Among 15 crystals of space group R-3m that contain palladium, we look for one with an elastic constant C44 of 50.4 GPa, within 3.0 GPa, calculating the elastic constant C44 with MACE-MPA-0 in MACE 0.3.16 for one candidate at a time.

The following table collects the formation energy for each candidate, as obtained in earlier calculations.

| candidate | formation energy (eV/atom) |
|---|---|
| Al2Au3Pd3 | -0.453 |
| Cu3Pd3Sn2 | -0.271 |
| Co2NiPd | 0.058 |
| SrPd4O8 | -0.929 |
| Pd5Ge2 | -0.404 |
| AgAuPdSn | -0.186 |
| Co3Pd | 0.088 |
| PdPt3 | -0.019 |
| Co4AgPd3 | 0.205 |
| Li2Pd3SN8 | 0.898 |
| CoPdPt2Si8 | -0.361 |
| Ni3Pd2 | 0.074 |
| FePd4 | -0.052 |
| InAgAuPd | -0.228 |
| NaPd2O3 | -0.892 |

Earlier work on crystals of space group R-3m that contain palladium shows that their formation energy and elastic constant C44 mostly rise together: a higher formation energy tends to mean a higher elastic constant C44. This informs our choice. The first candidate is Cu3Pd3Sn2, with an elastic constant C44 of 19.4 GPa. The value lies below the target, so we move to Co3Pd, whose higher formation energy of 0.088 eV/atom should help. It gives 85.0 GPa. Drawing a straight line through the last two points, we expect the target at a formation energy of roughly -0.101 eV/atom. FePd4, at -0.052 eV/atom, is the nearest of those remaining and gives 48.4 GPa. This meets the target of 50.4 GPa within the tolerance, so the search ends with this crystal.